### Adjusting pressure in AlZnInO4 (R3m) until the band gap matches the target

I am searching for the pressure that brings the band gap of AlZnInO4 (R3m) to 1.87 eV, within 0.01 eV. Each run is a PBE calculation in the unnamed plane-wave code. For this, I am restricted to runs at -1, 0, 0.3, 0.7, 1.5, 3, 5, 7.5 and 10 GPa.

At 0 GPa the result is 1.76 eV.

That falls short of the target. I needed a second point to see the direction and took -1 GPa: 1.74 eV.

A straight line through the last two runs reaches the target at about 5.50 GPa. The nearest setting available is 5 GPa, which gives 1.87 eV.

That matches 1.87 eV within tolerance. Done.

Below is each run I described above, listed in the order of running.

```
pressure (GPa)  band gap (eV)
0                        1.76
-1                       1.74
5                        1.87
```